Crystals that contain zinc and their volumes per atom: finding the one we needed

The question was which of 11 crystals that contain zinc had a volume per atom of 25.4 Å³, within 0.4 Å³. We calculated the volume per atom one candidate at a time, with PET-OMat-S+D3(BJ) in UPET.

For every candidate the mean atomic mass was on hand from the start, listed in the table below.

| candidate | structure | mean atomic mass (u) |
|---|---|---|
| ZnCd3Te3S | Amm2 | 102 |
| ZnS | wurtzite | 49 |
| ZnSnO2 | P4mm | 54 |
| ZnCd3Se3S | Amm2 | 84 |
| ZnBeTeS | R3m | 59 |
| Zn2TeSe | Pm | 84 |
| ZnHgS2 | P3m1 | 83 |
| MgHf2ZnO6 | R3 | 54 |
| Mg3Zn5Te2Se6 | P1 | 71 |
| Zn2Ga2S5 | P-3m1 | 48 |
| Zn2GaAgSe4 | I-42m | 78 |

The choice was guided by earlier results for crystals that contain zinc, where those with a higher mean atomic mass mostly also had a larger volume per atom.

1. We picked ZnBeTeS to start with, and it came out at 20.7 Å³.
2. Since the result was below the target, we moved to a higher mean atomic mass and took Zn2GaAgSe4 (78 u), which gave 23.7 Å³.
3. To bring the value up, the next pick had a higher mean atomic mass. It was Zn2TeSe, whose mean atomic mass was 84 u, and the result was 25.3 Å³.

That matched the target of 25.4 Å³, and the search ended after three runs.